The pressure at which KTaO3 (cubic perovskite) reaches a target maximum zone-centre phonon frequency without LO shift

We sought the pressure at which the maximum zone-centre phonon frequency without LO shift of KTaO3 (cubic perovskite) reaches 573.5 cm⁻¹, within 2.0 cm⁻¹, using PBEsol calculations in VASP 6.6.1. The accessible settings are restricted to 0, 2, 4 and 6 GPa.

We started at 0 GPa and obtained 532.7 cm⁻¹. Starting at the limit of the range, the first run gave too low a value. The remaining settings all lie on one side of it. Of these, 4 GPa comes next. Its run gives 559.6 cm⁻¹. A linear estimate from the last two runs places the target near 6.1 GPa. We used the nearest available setting, 6 GPa, and obtained 573.0 cm⁻¹. This meets the tolerance. In total, the search required three runs.